## Search among crystals that contain sulfur for a wanted maximum zone-centre phonon frequency without LO shift

The search covers 10 crystals that contain sulfur. Sought: a maximum zone-centre phonon frequency without LO shift of 343 cm⁻¹ within 9 cm⁻¹, calculated with r2SCAN in the unnamed plane-wave code, one candidate per run.

Earlier calculations give the following mean nearest-neighbour distance for the candidates.

| candidate | structure | mean nearest-neighbour distance (Å) |
|---|---|---|
| Cu2ZnSnS4 | I-4 | 2.32 |
| Al4SeS3 | Pm | 2.32 |
| AgSbS2 | R3m | 2.57 |
| Al2CuAsS2 | I-4m2 | 2.33 |
| Hg2TeS | R3m | 2.63 |
| Cd4Se3S | P3m1 | 2.61 |
| MgCd2SeS2 | Imm2 | 2.50 |
| MgS | P4_2/mnm | 2.43 |
| HfZnCu2S4 | I-42m | 2.32 |
| Hf2SN2 | P6_3/mmc | 2.25 |

Guide for the search: in crystals that contain sulfur, earlier results pair a larger mean nearest-neighbour distance mostly with a lower maximum zone-centre phonon frequency without LO shift. The first candidate, MgS, gives 368 cm⁻¹. Since the value is above the target, MgCd2SeS2 follows, with its larger mean nearest-neighbour distance of 2.50 Å. It gives 338 cm⁻¹. The target was 343 cm⁻¹, and this crystal meets it. Search stopped after two runs.